Our question is simple to state: what biaxial strain in the (001) plane brings the strain normal to the plane of Fe5Co4Ni (P4/mmm) to -1.3 %, to within 0.1 %? Calculations with PBEsol in VASP 6.6.1 will tell us. Runs are available at -1, -0.5, +0.5 and +1 % and at no other settings.

To begin, we try +0.5 %. The result is -0.7 %.

It helps to recall that a crystal that is stretched in a plane usually gets thinner across it. With the value too high, this points us toward +1 %, which gives -1.3 %.

We are now close enough to the target of -1.3 %, and the search is complete after two runs.